# Selection from crystals that contain tellurium by mean nearest-neighbour distance

Sought is the crystal among 11 crystals that contain tellurium with a mean nearest-neighbour distance of 3.25 Å, within 0.03 Å. The mean nearest-neighbour distance is calculated one candidate at a time with rev-vdW-DF2 in CP2K 2026.2. Each candidate is listed below together with its known mean atomic mass.

| candidate | mean atomic mass (u) |
|---|---|
| Cd6TeSe2S3 (P3m1) | 88.0 |
| Pb8Te4SeS3 (R-3m) | 146.4 |
| La3PbTe4 (Pm-3m) | 141.8 |
| Bi2Te2S (R-3m) | 141.0 |
| TaMoTe2S2 (P3m1) | 99.4 |
| Sn8Pb2Te8SeS (Cmmm) | 124.8 |
| GaInTeSe (R3m) | 97.8 |
| Pb4Te3S (Pm-3m) | 155.5 |
| WMoTe2S2 (P-6m2) | 99.9 |
| ZrHfTiTe2Se4 (Cm) | 98.7 |
| Ga2Ge2Te5 (P-3m1) | 102.5 |

In choosing among the candidates, use is made of the observation that, for crystals that contain tellurium, a higher mean atomic mass mostly goes with a larger mean nearest-neighbour distance. The first candidate is Cd6TeSe2S3, with a mean nearest-neighbour distance of 2.61 Å. Since the value is too low, La3PbTe4 is calculated next for its higher mean atomic mass of 141.8 u. The result is 3.27 Å. With two runs made in total, this crystal is identified as the one sought.